Calculations with PBEsol in VASP were run to find the biaxial strain in the (0001) plane that brought the volume per atom of Mg2ZnO3 (P-3m1) to 9.43 Å³ within 0.02 Å³. Runs were restricted to -0.75, 0, +0.75 and +1.5 %.

Run one was done at +1.5 % and gave 9.68 Å³.

It was known that stretching a crystal usually gives it more volume. As the current value was too high, the search moved to 0 %, which gave 9.47 Å³.

Moving further in the same direction, a run at -0.75 % yielded 9.37 Å³.

No setting met the tolerance. The target of 9.43 Å³ lay between the results for the neighbouring settings -0.75 % and 0 %, but neither result was close enough. The closest was 0 %, with 9.47 Å³. Linear interpolation between the two put the target at about -0.30 %.